## Search among crystals of space group I-4 for a given effective hole mass

A search is made among 12 crystals of space group I-4 for an effective hole mass of 0.30 mₑ, within 0.02 mₑ. One candidate at a time is calculated, with PBEsol+D3 in SIESTA 5.4.2.

Known band gap of the candidates, from previous calculations:

```
candidate   band gap (eV)
GaAg2BTe4             1.0
AlGaCu2Te4            0.8
In2HgSe4              0.5
Al2AgAuS4             1.6
Zn5Te4Se              1.4
Cd5Te4Se              0.8
Mg5Te4Se              2.5
AlIn2BN4              1.6
MgCdGe2P4             1.4
In2HgS4               1.1
In2HgTe4              0.5
ZnCdSi2As4            1.0
```

Previous results for crystals of space group I-4 indicate that a larger band gap mostly comes with a larger effective hole mass. Candidates were chosen with this in mind. GaAg2BTe4 is calculated first. Its effective hole mass comes out as 0.21 mₑ. The value lies below the target. A larger band gap is therefore sought, and In2HgS4, at 1.1 eV, gives 0.29 mₑ. With this, a crystal matching the target of 0.30 mₑ is identified. The search ends here.